**Finding the pressure that gives Ba2ZrTiO6 (P4/mmm) a chosen minimum direct gap**

The aim is to find the pressure at which Ba2ZrTiO6 (P4/mmm) has a minimum direct gap of 3.138 eV, within 0.007 eV. The runs use HSE03 in VASP 6.6.1. Before the calculations, all structures were relaxed with PBEsol. The possible settings are 0, 3, 6 and 12 GPa. Values between them were not calculated.

At 0 GPa, the first result is 3.116 eV. A result that is too low at an extreme setting leaves settings on one side only. The search therefore continued with 6 GPa. This run gave 3.184 eV.

By a linear estimate, the target lies at about 1.9 GPa. The run is made at 3 GPa, the nearest possible setting. It yields 3.152 eV. No available setting met the tolerance. The target of 3.138 eV lies between the results for 0 GPa and 3 GPa, but neither is close enough. The closer result came from 3 GPa, with 3.152 eV. A straight line between the two results reaches 3.138 eV at about 1.8 GPa.